**What pressure gives HfO2 (P4_2/nmc) the volume per atom we want?**

We want the pressure at which HfO2 (P4_2/nmc) has a volume per atom of 10.77 Å³, to within 0.03 Å³, and we find it with PBE calculations in Quantum ESPRESSO 7.5. The possible settings are 0, 2.5, 5, 7.5 and 10 GPa. Runs at other values are not an option.

We start at 7.5 GPa and get 10.90 Å³.

Physics gives a clear hint here, since pressure lowers the volume per atom. As the value so far is too high, the next step is 10 GPa, which yields 10.78 Å³. This is close enough to the target of 10.77 Å³, and the search stops.